**Tuning the minimum optical phonon frequency of MgSiO3 (R-3) by means of the biaxial strain in the (0001) plane**

For MgSiO3 (R-3), we look for the biaxial strain in the (0001) plane giving a minimum optical phonon frequency of 281.76 cm⁻¹, accepting results within 1.00 cm⁻¹. The calculations use r2SCAN in the unnamed plane-wave code. The permitted settings are fixed at -1.5, 0, +1.5 and +3 %, and no other values can be requested.

Starting at 0 % gives a value of 289.38 cm⁻¹. Too high. A single run cannot indicate the direction of change, so we try -1.5 % next, which gives 296.86 cm⁻¹. Drawing a straight line through the two most recent points suggests about +1.5 %. The closest setting that can be used is +1.5 %, yielding 281.72 cm⁻¹. With this value inside the tolerance, the workflow finishes.